The share of O replaced by S at which ZnAg2SiO4 (Pc) reaches the wanted volume per atom

Our aim was to tune the share of O replaced by S until the volume per atom of ZnAg2SiO4 (Pc) came within 0.4 Å³ of 14.7 Å³. All runs were done in MACE with MACE-MPA-0+D3(BJ). The runs were limited to 0, 25, 62.5, 87.5 and 100 %, so no other settings were available to us.

The run at 100 % comes out at 20.5 Å³. The value from the first run, at the extreme setting, was too high. With only one direction left to go, we moved on to 87.5 %. This run gave 19.4 Å³. The linear estimate from the last two runs is about 34 %. We used 25 %, the nearest available setting, which gives 14.5 Å³. That is within the tolerance, so the search stops here.